We have 12 crystals that contain caesium and want one with a band gap of 3.20 eV, within 0.20 eV. The band gap is calculated for one candidate at a time, with rev-vdW-DF2 using CP2K 2026.2. These calculations start from structures that had been relaxed with r2SCAN, not with the method used for the values themselves. The following table lists the candidates together with their mean atomic mass, which is already known.

```
candidate        structure  mean atomic mass (u)
CsYHgSe3              Cmcm                109.89
Cs3RbLi2In2Cl12        R3m                 57.66
Cs3RbLi2In2I12         R3m                112.53
Cs3RbLi2In2F12         R3m                 47.78
Cs2PdPt2Se4           Fmmm                119.81
CsTaS3              P6_3mc                 82.01
Cs3RbLi2In2Br12        R3m                 84.33
Cs2LiYCl6            Fm-3m                 57.44
Cs2SiF6              Fm-3m                 45.32
CsLiSn4Cl10           I422                 60.57
Cs2YAgF6             Fm-3m                 57.66
CsLuBr2Cl2             R3m                 89.76
```

Among crystals that contain caesium, earlier results show a general pattern: where the mean atomic mass is higher, the band gap is mostly smaller. This helps guide the search.

For the first candidate, Cs2LiYCl6, the band gap is 4.90 eV.

Too high. CsTaS3, with a higher mean atomic mass of 82.01 u, comes next. It yields 0.47 eV.

A linear estimate from the two most recent results suggests a mean atomic mass of roughly 66.87 u. The closest candidate left is CsLiSn4Cl10, at 60.57 u, which yields 2.90 eV.

Below the target: a lower mean atomic mass is needed, and Cs3RbLi2In2Cl12, at 57.66 u, gives 3.27 eV.

That is close enough to 3.20 eV, and the search ends with this crystal.